Target: a density of 2.97 g/cm³, within 0.20 g/cm³. Candidates: 11 crystals of space group R-3m that contain sulfur. Each is calculated in turn with TPSS in VASP. Candidates and their known mean atomic mass:

| candidate | mean atomic mass (u) |
|---|---|
| Ni2SeS | 57 |
| RbIrS2 | 85 |
| Pb2SeS | 131 |
| Ge2SeS | 64 |
| KSbS2 | 56 |
| Cd2SeS | 84 |
| CsIrS2 | 97 |
| KBiS2 | 78 |
| Hg2SeS | 128 |
| KYS2 | 48 |
| Sn2SeS | 87 |

Among crystals of space group R-3m that contain sulfur, those with a higher mean atomic mass mostly have a higher density. The search uses this.

The first candidate is Ni2SeS. Its density is 6.71 g/cm³. Above the target. A lower mean atomic mass is needed, so KYS2 comes next, with 48 u. Its result is 3.05 g/cm³. KYS2 meets the target with 3.05 g/cm³. The search took two runs.